This section determines the biaxial strain in the (001) plane for which LiH (rock salt) attains a volume per atom of 7.986 Å³, to within 0.030 Å³, using PBEsol calculations in VASP 6.6.1. It should be kept in mind that the runs are restricted to the settings -2, -1, 0, +1 and +2 %.

At 0 %, the first run gives a value of 7.839 Å³. So far the value is too low. Since stretching a crystal usually gives it more volume, the next setting should lie on the side that corrects this, and +1 % was chosen. It gave 7.979 Å³. With this result the target of 7.986 Å³ is met within the tolerance, and the search ends.